## Finding the strain along [0001] under uniaxial stress at which Mg4SiGeO8 (P3m1) reaches a wanted uniaxial stress

We look for the strain along [0001] under uniaxial stress at which Mg4SiGeO8 (P3m1) has a uniaxial stress of 2.5 GPa (to within 0.5 GPa), using PBEsol in VASP. Runs can be performed at -1.6, -0.8, +0.8 and +1.6 %, but not at any intermediate setting.

We start at -1.6 %, which gives -4.8 GPa.

So far the value is too low. We know that more stretching needs more tensile stress, so the search continues with -0.8 % and obtains -2.4 GPa.

Drawing a straight line through the latest two points puts the target near +0.83 %. At +0.8 %, the closest setting, the result is 2.4 GPa.

This is within the tolerance, so the search ends here after three runs.